We want the share of Hf replaced by V at which the lattice parameter b of Hf3NbO8 (C222) comes to 10.078 Å, give or take 0.040 Å. Calculations with PBEsol in VASP should tell us. The settings available for runs are 0, 33.3, 66.7 and 100 %, and only those.

Our first run is at 66.7 %. It comes out at 9.814 Å. Since the result is too low and a single run gives no direction, we add a run at 33.3 %, which gives 10.104 Å. Close enough to the target of 10.078 Å, so we are done after two runs. Exactly 10.078 Å would fall at about 36.3 %, going by interpolation between the runs.